## Finding a prescribed minimum direct gap within crystals of three elements

Among 13 crystals of three elements, we seek one with a minimum direct gap of 0.670 eV (within 0.100 eV). Candidates are calculated singly, with LDA in Quantum ESPRESSO, until one meets this. All structures had first been relaxed with HSE06, and the calculations were then done on them.

The mean atomic mass is already known for every candidate and is listed in the table below.

| candidate | structure | mean atomic mass (u) |
|---|---|---|
| ZrSnS4 | P-4m2 | 56.4 |
| YTaO4 | C2/c | 55.6 |
| Sc2GaN3 | C2/c | 33.6 |
| Ca2GeO4 | I4/mmm | 31.0 |
| ZnGeO3 | R-3 | 37.2 |
| ZnSiN2 | Pna2_1 | 30.4 |
| Sc2InN3 | C2/c | 41.1 |
| AlBN2 | R3m | 16.5 |
| HfPbN2 | P4/nmm | 103.4 |
| Mg2AsP7 | P1 | 34.0 |
| MgSiAs2 | I-42d | 50.6 |
| CdGeP2 | I-42d | 61.7 |
| SrSiAs2 | I-42d | 66.4 |

Earlier results for crystals of three elements show that those with a higher mean atomic mass mostly have a smaller minimum direct gap. This guides the choice of the next candidate.

1. Starting with ZrSnS4, we obtain a minimum direct gap of 0.823 eV.
2. As the result lies above the target, the next choice is CdGeP2, with a higher mean atomic mass of 61.7 u. It gives 0.605 eV.

This is the crystal that was sought, so the search stops after two runs.